For Ge3Sn (P-4m2), the strain along [110] under uniaxial stress is varied until the mean nearest-neighbour distance is within 0.0006 Å of 2.5292 Å. The runs use PBEsol in VASP. No runs can be made at settings other than -1, 0, +1 and +2 %.

At 0 %, the first calculation gives 2.5250 Å. The next run uses +1 % and gives 2.5288 Å. It was chosen because the value so far is too low and stretching a crystal usually moves its atoms apart. The result lies close enough to the target of 2.5292 Å, so no further run is needed.